The task is to find which of 10 crystals of space group I-42m has a maximum zone-centre phonon frequency without LO shift of 148 cm⁻¹, within 20 cm⁻¹. The maximum zone-centre phonon frequency without LO shift is computed with MACE-MPA-0 in MACE, one candidate at a time.

For each candidate we already have the volume per atom from previous calculations, as listed here:

| candidate | volume per atom (Å³) |
|---|---|
| ZnCu2PbSe4 | 24.740 |
| SrCaSn2O6 | 13.339 |
| KZr2BiO6 | 14.229 |
| CaTi2PbO6 | 12.068 |
| Cu2HgSiSe4 | 23.392 |
| ScTi2AuO6 | 11.136 |
| ZnAu2SnTe4 | 32.757 |
| CaHf2PbO6 | 13.653 |
| CaZr2PbO6 | 14.113 |
| BaZrAl2O6 | 11.154 |

Among crystals of space group I-42m, a larger volume per atom has mostly gone with a lower maximum zone-centre phonon frequency without LO shift in earlier results, and this guides which candidate to try next. The calculation for Cu2HgSiSe4, our first candidate, returns 365 cm⁻¹. Too high. We move to a crystal with a larger volume per atom, namely ZnAu2SnTe4 (32.757 Å³), which gives 155 cm⁻¹. That meets the requirement, and this crystal is the one the search was after. The search took two runs.